This section asks one question. What biaxial strain in the (10-10) plane gives Ti3V2Si3 (P6_3/mcm) a density of 5.017 g/cm³, within 0.010 g/cm³? Runs with PBEsol in VASP settle it. We can compute results at -3, -2, -1 and 0 %, and at no other setting.

The search begins at −1 %, with a result of 4.953 g/cm³. A value that is too low calls for a change of setting. Since stretching a crystal usually lowers its density, the change went toward −2 %. This gave 5.022 g/cm³. This is within the tolerance, and the search ends. Between the runs, the value should equal 5.017 g/cm³ at about −1.93 %.